# Finding the biaxial strain in the (001) plane at which Zr3Hf2O10 (I4/mmm) reaches a target band gap

The aim of this numerical experiment is to find the biaxial strain in the (001) plane at which the band gap of Zr3Hf2O10 (I4/mmm) reaches 3.382 eV, within 0.030 eV, using PBEsol calculations in VASP. Runs are available at 0, +1.2, +2.4 and +3.6 % and at no other setting.

Starting at +3.6 %, we obtain 2.724 eV. With the first run placed at the outermost setting and its result below the target, every remaining candidate lies on one side. The next step is +1.2 %, and it gives 3.199 eV. From a straight line through the last two points, the target should lie at about +0.3 %. The closest setting that can be used is 0 %, which yields 3.371 eV. The result therefore agrees with the target of 3.382 eV within the tolerance, and no further runs are needed.

Below, the runs are listed one by one in the order in which they were made.

| strain (%) | band gap (eV) |
|---|---|
| 3.6 | 2.724 |
| 1.2 | 3.199 |
| 0 | 3.371 |